For Fe3Ni2 (P4/mmm), the biaxial strain in the (001) plane giving a net spin moment per atom of 1.852 μB (within 0.007 μB) is determined by PBE calculations in VASP. Runs can be made at -2.4, -1.2, 0, +1.2 and +2.4 % and at no other settings.

At 0 %, the first run yields 1.788 μB. The result falls short of the target, but one run cannot show the direction. A second run, at −1.2 %, yields 1.742 μB. A straight line through the two latest results meets the target near +1.7 %, so +1.2 % is run next. It gives 1.823 μB. The last two runs, joined by a straight line, point to about +2.1 %. The nearest setting, +2.4 %, gives 1.851 μB. This lies within the tolerance, and the search is complete.